To find the biaxial strain in the (010) plane that gives Mg2As2O7 (C2/m) a band gap of 3.21 eV (within 0.02 eV), I ran a series of PBEsol calculations in Quantum ESPRESSO. Before these calculations, the structures had been relaxed with a different method, PBE. The set of settings is fixed at -3, -1.5, 0, +1.5 and +3 %, and runs outside that set are not possible.

The first calculation is at -3 % and yields 3.30 eV. The first run used a setting at one end of the range, and its value came out too high. That leaves only the settings on one side, so the next run uses -1.5 %. It gives 3.26 eV. The linear estimate from the last two runs is about +0.4 %. The nearest setting I can use is 0 %, and it gives 3.20 eV. That is within tolerance of the target, so the search stops here.